Goal: pick, from 11 crystals of space group Cm, a crystal with a minimum direct gap of 2.9 eV within 0.1 eV. The minimum direct gap comes from RPBE runs in SIESTA, one candidate at a time. Before these runs, PBEsol relaxes each crystal structure. Each candidate's mean atomic mass is already known and appears below.

```
candidate,mean atomic mass (u)
Si11Ge,31.80
Al2Ga3InN6,38.50
YAl2GaO6,30.86
Al2GaInO6,33.45
Ga2InBN4,40.14
Sc5GaIn2N8,39.76
ScAl2GaO6,26.46
Al2InBN4,29.45
MgZn4Cd3O8,46.94
Y3ScGa2N6,44.60
ScGa2In3N6,51.08
```

The choice draws on earlier results for crystals of space group Cm: where the mean atomic mass is higher, the minimum direct gap is mostly smaller.

We start with YAl2GaO6, which gives 3.4 eV. That is too high, so the next candidate has a higher mean atomic mass: Al2GaInO6, at 33.45 u. It gives 2.9 eV. That result matches the target within the tolerance, and this crystal is the one the search looks for.